### Progress on a search of crystals that contain niobium by effective hole mass

The question is which of 8 crystals that contain niobium has an effective hole mass of 1.47 mₑ, within 0.06 mₑ. We calculate the effective hole mass with PBE in FLEUR, one candidate at a time.

We start from the band gap of each candidate, which earlier calculations provide:

| candidate | structure | band gap (eV) |
|---|---|---|
| NaLiNb2O4 | P-3m1 | 1.5 |
| TaNbAg2O6 | R-3 | 1.5 |
| NbAu3Se4 | P-43m | 0.4 |
| YNbO4 | P-4m2 | 1.7 |
| NbNO | I4_1md | 1.1 |
| NbN | I4_1md | 0.3 |
| TaNbAg2O6 | R3 | 2.0 |
| ScNbO4 | Cmmm | 2.1 |

For crystals that contain niobium, previous results suggest that the band gap and the effective hole mass tend to rise together: a larger band gap mostly means a larger effective hole mass. The search makes use of this.

We started with NaLiNb2O4, which gives 0.68 mₑ.

The result is below the target, which points to a crystal with a larger band gap. Next is ScNbO4 (2.1 eV), giving 2.17 mₑ.

A straight line through the last two results puts the target at a band gap of about 1.8 eV. Of the remaining candidates, YNbO4 (1.7 eV) comes nearest, and it gives 1.46 mₑ.

YNbO4 gives 1.46 mₑ, which meets the target, so the search is complete after three runs.